Adjustment of share of As replaced by P for a prescribed mean nearest-neighbour distance of HfNi4As2 (P4_2/mnm)

Sought: the share of As replaced by P that gives HfNi4As2 (P4_2/mnm) a mean nearest-neighbour distance of 2.288 Å, within 0.001 Å. All runs were made with PBEsol in VASP. No settings other than 0, 25, 50, 75 and 100 % were considered in the calculations.

The first run, at 50 %, gives 2.313 Å.

As the value is too high and a single run gives no direction, a further run at 75 % is required. It gives 2.290 Å.

The last step was in the right direction but insufficient, so the search is continued at 100 %, where 2.288 Å is obtained.

This value lies within the tolerance, so the search was concluded after three runs.

A complete record of the runs, arranged in the order in which they were made, is given in the table below.

| share replaced (%) | mean nearest-neighbour distance (Å) |
|---|---|
| 50 | 2.313 |
| 75 | 2.290 |
| 100 | 2.288 |